The question is at what biaxial strain in the (10-10) plane the minimum optical phonon frequency of ZnO (wurtzite) equals 137 cm⁻¹, give or take 2 cm⁻¹. Each run is a Tersoff calculation in LAMMPS. The available settings are -3, -2, -1 and 0 %, and no others.

The search begins at 0 %, with a result of 116 cm⁻¹. Too low on the first run, at the edge of the range. Only one direction is left to search. With -1 %, the result is 138 cm⁻¹. That matches 137 cm⁻¹ within the tolerance, so no more runs are needed.